Which of 10 crystals of space group P-3m1 that contain chlorine has a formation energy of -1.49 eV/atom, within 0.03 eV/atom? The candidates were calculated one at a time with PBE in VASP to answer this.

Previous calculations supply the volume per atom for all candidates, listed in the table that follows.

```
candidate     volume per atom (Å³)
Cs4VBiCl12                    34.6
Cs4NbBiCl12                   37.1
MnTl2CoCl6                    26.3
Cs2TiWCl6                     28.3
Cs2GaAgCl6                    32.0
Cs2Ca2Br3Cl3                  37.7
Ca2PbCl6                      26.8
Cs4TaBiCl12                   37.4
KTlCl2                        33.7
LiInTl2Cl6                    28.8
```

For crystals of space group P-3m1 that contain chlorine, previous results indicate that the formation energy is mostly lower when the volume per atom is larger, and the search made use of this.

The search begins with Cs2GaAgCl6, which gives a formation energy of -1.39 eV/atom. The value is too high, which points to a crystal with a larger volume per atom, and KTlCl2, whose volume per atom is 33.7 Å³, yields -1.49 eV/atom. That matches -1.49 eV/atom within the tolerance, so this crystal is the one being looked for.